Finding the pressure that gives SrWO4 (I4_1/a) a target volume per atom

This workflow searches for the pressure that brings the volume per atom of SrWO4 (I4_1/a) to 14.11 Å³ (tolerance 0.07 Å³). Each run is a PBE calculation in the unnamed plane-wave code. The workflow supports runs at the following settings only: 0, 2, 4, 6 and 8 GPa.

At 0 GPa, the initial run yields 15.22 Å³. Because pressure lowers the volume per atom and the current value is too high, the workflow selects 2 GPa as the next setting. It returns 14.78 Å³. The step was not large enough. Going on to 6 GPa gives 14.06 Å³. That is within the tolerance of the target value, and no further runs are needed.